We want to find the biaxial strain in the (100) plane at which the volume per atom of CuAuPdSn (Pmm2) comes to 16.842 Å³, to within 0.020 Å³, using MACE-MPA-0 calculations in MACE 0.3.16. We can run the calculation at -3.6, -2.4, -1.2 and 0 %, but not at settings between these values.

Our first calculation was done at -3.6 %. It gives 16.394 Å³. Our current value was too low. Physics helps here: stretching a crystal usually gives it more volume. That fixes the side of the next setting, -2.4 %, and the run there gave 16.538 Å³.

Taking a straight line through the last two runs, we expect the target near +0.1 %. The run at 0 %, the nearest setting available, gives 16.855 Å³. That result falls inside the tolerance, and the search ends after three runs.

The table below lists all runs described above, in the order in which they were made.

```json
[
  {"strain (%)": -3.6, "volume per atom (Å³)": 16.394},
  {"strain (%)": -2.4, "volume per atom (Å³)": 16.538},
  {"strain (%)": 0, "volume per atom (Å³)": 16.855}
]
```